## Finding the pressure that gives SnO2 (Pa-3) a chosen change in volume per atom

At which pressure does the change in volume per atom of SnO2 (Pa-3) come to −2.86 %, within 0.10 %? We answer this with PBE calculations in VASP 6.6.1. The available settings are 2, 4, 6 and 8 GPa. No others can be used.

The search begins at 4 GPa. This gives −1.99 %.

The value is too high. With one run, the direction is unclear. We add a run at 2 GPa, with result −1.02 %.

Draw a straight line through the last two points. It meets the target near 5.8 GPa. At 6 GPa, the closest setting, we get −2.90 %.

That lies within the tolerance. The search took three runs.